Using VASP 6.6.1 with r2SCAN+rVV10, we change the biaxial strain in the (010) plane for Ge2TeSe (Pmn2_1) until its minimum direct gap lies within 0.010 eV of 0.646 eV. Calculations are limited to the settings -1.2, 0, +1.2 and +2.4 %.

We start at 0 % and obtain 0.740 eV. The value is too high, and with only one run the direction is open, so a second run is made at -1.2 %. Result: 0.640 eV. That meets the target 0.646 eV within the tolerance. Search complete after two runs. By interpolation, the setting for exactly 0.646 eV is about -1.13 %.